### Selecting one of the crystals that contain iron by its degree of spin polarisation near the Fermi level

The degree of spin polarisation near the Fermi level of 13 crystals that contain iron is not yet known. One with 25.5 %, within 2.0 %, is wanted. They are calculated one at a time with r2SCAN+rVV10 in the unnamed plane-wave code. The geometries come from an earlier relaxation with PBE. For all candidates the mean atomic mass is known in advance.

```
candidate,mean atomic mass (u)
SrZrFe2O6 (P4/mmm),38.65
Fe3RuN (C2),56.52
MnFeNi (I4mm),56.49
Fe4Co3Pt (P4/mmm),74.41
Fe3Co2Ni (P-3m1),57.35
Fe2CoNi (Cm),57.33
FeSnBi2O6 (Cm),68.85
LaYFe2O6 (P4/mmm),43.55
SrHfFe2O6 (P4/mmm),47.38
Fe4Co3Ni (P4/mmm),57.36
SrFe2SnO6 (P4/mmm),41.40
Sr2HfFeO6 (Fm-3m),50.56
Fe3CoNiPd (Amm2),65.26
```

Among crystals that contain iron, those with a higher mean atomic mass mostly have a higher degree of spin polarisation near the Fermi level. Earlier results show this. The search uses it. The search starts with Fe2CoNi, whose degree of spin polarisation near the Fermi level is 60.6 %. That is too high. The next candidate has a lower mean atomic mass. It is SrFe2SnO6, at 41.40 u, and it gives 25.9 %. The target is met by SrFe2SnO6, with 25.9 %, after two runs.